# Finding the biaxial strain in the (100) plane that gives Ta3VO10 (Pm) a chosen density

We want the biaxial strain in the (100) plane at which Ta3VO10 (Pm) has a density of 6.559 g/cm³, within 0.010 g/cm³. To find it, runs are made with PBEsol in the unnamed plane-wave code. A run may be requested at -1.5, -0.75, 0, +0.75 and +1.5 %, but not at any other setting.

A first calculation at +0.75 % yields 6.642 g/cm³. The current value is too high. It is known that stretching a crystal usually lowers its density, so the appropriate next step is +1.5 %, for which the value is 6.563 g/cm³. The result falls within the tolerance, so no further runs are needed. In all, two runs were made.